Which biaxial strain in the plane normal to [001] gives P (black phosphorus) a pressure of -0.5 GPa? The tolerance is 0.2 GPa. Runs with r2SCAN+rVV10 in the unnamed plane-wave code settle this. The permitted settings are -3.48, -2.64, -0.56 and +0.48 %. Runs at other settings are not possible.

The first run, at -3.48 %, gives 3.3 GPa. The value so far is too high. It is known that stretching a crystal lowers the pressure in it. The next setting is chosen on the side this points to. That setting is -0.56 %. It gives 0.5 GPa. A straight line through the two latest points reaches the target at roughly +0.48 %. The setting +0.48 % comes closest. The run there gives -0.4 GPa. The tolerance is met. The search is complete after three runs.